At which share of V replaced by Ta does the lattice parameter c of NbV3Se8 (C2/m) come to 6.4309 Å, to within 0.0100 Å? Calculations with PET-OMat-S in UPET 0.3.1 are used to find out. Calculations are available only at the following settings: 0, 33.3, 66.7 and 100 %.

At 100 %, the calculated value is 6.5766 Å. Starting from an end setting gave a result that is too high. The search therefore proceeds in the one direction left open, to 66.7 %, where the result is 6.5085 Å. A linear estimate from the last two points puts the target near 29 %. The run at 33.3 %, the closest available setting, gives 6.4277 Å. This is within the tolerance, and the search ends.